At which pressure does Al3InAs2P2 (Pmm2) reach a mean nearest-neighbour distance of 2.4248 Å, to within 0.0008 Å? This is settled by r2SCAN calculations run in GPAW. Only 0, 0.5, 1 and 1.5 GPa are available as settings for the runs.

At 0 GPa, the first calculation returns 2.4298 Å.

With the value too high and the fact that pressure usually brings the atoms closer together, 0.5 GPa is the next setting to run. It yields 2.4246 Å. Close enough to 2.4248 Å. Done after two runs.